Search over 10 crystals of space group Fmm2 for a shear modulus of 14.3 GPa within 1.0 GPa. Method: PBEsol in VASP, one candidate per run. Volume per atom for each candidate, from earlier calculations:

```
candidate	volume per atom (Å³)
Al2B2P3N	13.396
Mg6SbAs2P	24.305
Al2GaInSb2As2	27.088
GaAgHg2Se2S2	24.816
Si3Ge	21.814
Si3Sn	24.540
Ga2Ag2TeSe3	25.603
Cs2TeBr3Cl3	33.786
GaCd2AgSe2S2	24.453
Si3Pb	25.556
```

Earlier results for crystals of space group Fmm2 show that those with a larger volume per atom mostly have a lower shear modulus. This guides the choice.

Start with Al2B2P3N: 80.7 GPa. Too high, hence Al2GaInSb2As2, with volume per atom 27.088 Å³, which is larger. It gives 30.7 GPa. Linear estimate from the last two results: volume per atom about 31.579 Å³. Closest remaining: Cs2TeBr3Cl3 at 33.786 Å³, result 6.2 GPa. After three runs, the search ends without a match for 14.3 GPa. By the results and the guiding rule, the volume per atom should fall between 27.088 Å³ and 33.786 Å³. No untried candidate has a volume per atom there. The nearest result was that of Cs2TeBr3Cl3, at 6.2 GPa.